Search among films with (11-20) faces for a target surface energy

This report covers a search among 14 films with (11-20) faces for a surface energy of 0.387 J/m² within 0.050 J/m². Each candidate is calculated separately with PET-MAD-S 1.6+D3(BJ) in UPET 0.3.1. The mean nearest-neighbour distance of each candidate is known from earlier calculations and is listed below.

| candidate | crystal structure | film | mean nearest-neighbour distance (Å) |
|---|---|---|---|
| Ga5SbAs2P2(11-20) | R3m | 4.1 Å | 2.37 |
| AlInP2(11-20) | R3m | 8.0 Å | 2.38 |
| Al4C3(11-20) | R-3m | 8.3 Å | 1.95 |
| Al2SbAs(11-20) | R3m | 14.6 Å | 2.50 |
| Ga2InSbAs2(11-20) | P3m1 | 8.5 Å | 2.52 |
| Al2Ga2InAs5(11-20) | R3m | 6.2 Å | 2.45 |
| Zn3Se2S(11-20) | P3m1 | 6.0 Å | 2.33 |
| GaInSb2(11-20) | R3m | 6.8 Å | 2.68 |
| GaIn3N4(11-20) | R3m | 3.4 Å | 1.96 |
| Ga3SbAsP(11-20) | P3m1 | 4.1 Å | 2.40 |
| AlCuTe2(11-20) | P3m1 | 8.5 Å | 2.56 |
| ScInPN(11-20) | R3m | 3.8 Å | 2.13 |
| K5Br2Cl3(11-20) | R-3m | 9.0 Å | 3.08 |
| MgZnO2(11-20) | P3m1 | 6.6 Å | 1.90 |

Earlier results for films with (11-20) faces show that those with a larger mean nearest-neighbour distance mostly have a lower surface energy. This guides the choice of candidates.

GaInSb2(11-20) is calculated first and gives 0.620 J/m². This is too high, so a crystal with a larger mean nearest-neighbour distance is next: K5Br2Cl3(11-20), with 3.08 Å. It gives 0.360 J/m². This crystal meets the target, and no further candidates need to be checked.